Locating a desired volume per atom among crystals of two elements

Among 12 crystals of two elements, one with a volume per atom of 25.4 Å³, within 0.7 Å³, was searched for by calculating candidates one by one with AM05 in GPAW.

Known values of the mean atomic mass for all candidates are given in the following table.

```
candidate	structure	mean atomic mass (u)
TiSe	CsCl type	63.42
NbW	rock salt	138.37
CsI	CsCl type	129.91
SiO2	R32	20.03
PtSe2	CdI2 type	117.67
RuB2	Pmmn	40.90
GaN	wurtzite	41.87
SbAs	R3m	98.34
SnO2	rutile	50.24
ZrC	zinc blende	51.62
CdSe	wurtzite	95.69
ZrB2	P6/mmm	37.61
```

For crystals of two elements, earlier results indicate that the volume per atom is mostly larger where the mean atomic mass is higher. This served as a guide in the search.

With TiSe as the first candidate, the volume per atom is 15.6 Å³. Being too low, the value calls for a higher mean atomic mass. For SbAs, with 98.34 u, the result is 25.2 Å³. With this result within the tolerance, the crystal meets the target of 25.4 Å³, and no further candidates were examined.